# Finding a crystal with a chosen lattice parameter a among crystals with the spinel structure that contain oxygen

Among 12 crystals with the spinel structure that contain oxygen, one with a lattice parameter a of 9.280 Å, within 0.030 Å, is to be found. Candidates are calculated one by one with SevenNet-0+D3(BJ) in SevenNet.

For each candidate, the mean atomic mass is known in advance. It is listed here.

| candidate | mean atomic mass (u) |
|---|---|
| MgIn2O4 | 45.4 |
| Zn2GeO4 | 38.2 |
| Ga2CoO4 | 37.5 |
| In2CdO4 | 58.0 |
| Ga2CdO4 | 45.1 |
| CdAl2O4 | 32.9 |
| HfZn2O4 | 53.3 |
| Sc2CdO4 | 38.0 |
| Mg2SiO4 | 20.1 |
| Zn2SnO4 | 44.8 |
| Zn2PbO4 | 57.4 |
| ZnGa2O4 | 38.4 |

Among crystals with the spinel structure that contain oxygen, a higher mean atomic mass mostly goes with a larger lattice parameter a, according to earlier results. This helps us choose the next candidate.

1. A calculation for Sc2CdO4 comes first and yields 9.029 Å.
2. The result is below the target. The next candidate should have a higher mean atomic mass, so we take MgIn2O4 (45.4 u) and obtain 9.003 Å.
3. Contrary to the rule of thumb, MgIn2O4 takes us further from the target. Other factors besides the mean atomic mass must play a role, and we carry on. We are below the target, so we move to HfZn2O4, with a higher mean atomic mass of 53.3 u. Its result is 8.710 Å.
4. The value for HfZn2O4 is further from the target than before. This shows that the mean atomic mass alone does not fix the result, and the search continues. We are below the target, so we move to In2CdO4, with a higher mean atomic mass of 58.0 u. Its result is 9.271 Å.

The answer is In2CdO4, at 9.271 Å, found after four runs.